Locating the pressure that yields a desired volume per atom for ZnAlGaS4 (I-4)

For ZnAlGaS4 (I-4), we vary the pressure until the volume per atom matches 20.74 Å³ to within 0.04 Å³, calculated with r2SCAN in GPAW 26.7.0. No setting other than 0, 0.5, 1 and 2 GPa can be sampled.

The search begins at 0 GPa, with a result of 20.92 Å³. 0.5 GPa is chosen next because the value is too high and pressure lowers the volume per atom. This run gives 20.72 Å³. No further adjustment is required, as this result meets the tolerance.